## Search over the biaxial strain in the (100) plane for a target mean nearest-neighbour distance of Ga5In2Sb5As2 (Cm)

This search looked for the biaxial strain in the (100) plane that gave Ga5In2Sb5As2 (Cm) a mean nearest-neighbour distance of 2.5922 Å, within 0.0009 Å. The mean nearest-neighbour distance was calculated with PBEsol, using VASP 6.6.1. For this question, the available settings were -1, -0.5, 0, +0.5 and +1 %, and each run used one of these values.

The first run, at 0 %, gave 2.5835 Å. At this point the value was too low. From physics, stretching a crystal usually moves its atoms apart. Following this, +0.5 % was run next and gave 2.5881 Å.

A linear estimate based on the last two runs gave about +0.95 %. The run at the nearest available setting, +1 %, gave 2.5920 Å. Since this lay within the tolerance, no further runs were needed, and three runs had been made in total.

For reference, the runs from this section were collected in the following table in the order they were made.

```
strain (%)	mean nearest-neighbour distance (Å)
0	2.5835
0.5	2.5881
1	2.5920
```